This section searches 12 crystals that contain boron for one with an electron–phonon coupling constant of 0.465. A deviation of 0.020 is allowed. Each candidate is calculated separately with r2SCAN in the unnamed code. Earlier calculations provide the Drude plasma energy of all candidates. These values are listed below.

| candidate | structure | Drude plasma energy (eV) |
|---|---|---|
| ScB2 | P6/mmm | 5.59 |
| NiB | Cmcm | 5.09 |
| WMoB | P3m1 | 5.60 |
| TiNbB | P3m1 | 3.42 |
| AlB2 | P6/mmm | 9.16 |
| WB | Cmcm | 7.48 |
| TiB | Cmcm | 4.73 |
| HfB | rock salt | 7.34 |
| VB2 | P6/mmm | 6.15 |
| NbB2 | P6/mmm | 8.64 |
| ReB2 | P6_3/mmc | 6.19 |
| TaB2 | P6/mmm | 9.35 |

Among crystals that contain boron, a higher Drude plasma energy mostly goes with a larger electron–phonon coupling constant. This is known from earlier results. It helps us choose the next candidate.

For the first run, I chose ReB2. Its calculated electron–phonon coupling constant is 0.230.

This is too low. The next choice is WB, which has a higher Drude plasma energy of 7.48 eV. Its result is 0.674.

The last two results define a straight line. On this line, the target lies at a Drude plasma energy of about 6.87 eV. The next candidate is HfB, with 7.34 eV. It gives 0.473.

The target of 0.465 is met within the tolerance. The search over crystals took three runs.